Among 13 crystals of space group P4mm that contain oxygen, the search is for a crystal with a band gap of 1.0 eV, allowing 0.1 eV. Each candidate's band gap is computed in turn with rev-vdW-DF2 in VASP.

Previous calculations have established the formation energy of all the candidates, which are summarised in the table below.

| candidate | formation energy (eV/atom) |
|---|---|
| Zn3Sn5O8 | -1.3301 |
| CuSnO2 | -0.9595 |
| MgHfO3 | -3.0750 |
| ZnCdPb2O4 | -1.1305 |
| MgZrO3 | -2.9932 |
| ZnGe2Sn3O6 | -1.3009 |
| TlAuO2 | -0.2526 |
| PtGeO2 | -0.5537 |
| MgTiO3 | -2.9507 |
| ZnGeSn2O4 | -1.2858 |
| SnPbO2 | -1.3625 |
| GeSnI2O2 | -1.0066 |
| MgCdSnO3 | -1.5272 |

The choice of candidates is guided by a trend seen in earlier results for crystals of space group P4mm that contain oxygen, in which a higher formation energy is mostly accompanied by a smaller band gap. Calculated first, MgTiO3 has a band gap of 2.8 eV. The last result lies above the target, which points to a crystal with a higher formation energy. ZnGeSn2O4, at -1.2858 eV/atom, produces 1.4 eV. A linear estimate from the last two results gives a formation energy of about -0.8101 eV/atom. CuSnO2 is nearest among those left. Its formation energy is -0.9595 eV/atom, and it gives 0.0 eV. The target should lie near a formation energy of -1.1926 eV/atom, by a straight line through the last two results. ZnCdPb2O4 has -1.1305 eV/atom, the nearest value left. The calculation gives 1.0 eV. This is the crystal the search was meant to find, and it took four runs to reach it.